Determination of the biaxial strain in the (11-20) plane at which ZrHfN2 (P-6m2) reaches a specified volume per atom

The aim is to determine the biaxial strain in the (11-20) plane for which ZrHfN2 (P-6m2) attains a volume per atom of 11.665 Å³, within a tolerance of 0.050 Å³. The calculations are carried out in VASP 6.6.1 with PBE. Calculations are available only at the following settings: -3, -1.5, 0, +1.5 and +3 %.

The initial setting is 0 %, and the corresponding result is 11.909 Å³. So far the result is too high. It is known that stretching a crystal usually gives it more volume. The search therefore moves to -1.5 %, which yields 11.652 Å³. This is close enough to the target of 11.665 Å³ to satisfy the tolerance. The search therefore ends, having required two runs.